## Screening crystals that contain sulfur for a target minimum direct gap

We are looking for a crystal with a minimum direct gap of 2.9 eV, give or take 0.1 eV, among 12 crystals that contain sulfur. Each candidate is calculated in turn with PW91, using GPAW 26.7.0. The mean atomic mass of every candidate is already known and is listed below.

```
candidate      structure  mean atomic mass (u)
K4SnS4             P-43m                    45
HfTl2As2S6           P-3                    84
K2S         antifluorite                    37
Zn4TeSeS2           P3m1                    67
CdS             wurtzite                    72
FeS2                Pnnm                    40
BaMgS2              R-3m                    56
ZnSn2SeS2           P3m1                    74
Al2CdS4           spinel                    42
Ag2S               Pn-3m                    83
AgBiS2              R-3m                    95
CsLi3S2            P-3m1                    36
```

Earlier results for crystals that contain sulfur show that those with a higher mean atomic mass mostly have a smaller minimum direct gap, which guides the choice here. The calculation for HfTl2As2S6, the first candidate, gives 1.9 eV. Too low. Moving to a lower mean atomic mass, we try BaMgS2 (56 u), which gives 2.6 eV. On a straight line through the last two results, the target would lie at a mean atomic mass of roughly 44 u. Among the remaining candidates K4SnS4 comes closest, with 45 u. It gives 1.9 eV. K4SnS4 went the wrong way, contrary to the rule of thumb. Clearly mean atomic mass does not settle the matter on its own, and we carry on. Since that is too low, CsLi3S2 is run next for its lower mean atomic mass (36 u). It gives 2.9 eV. That is the one. Four runs in all.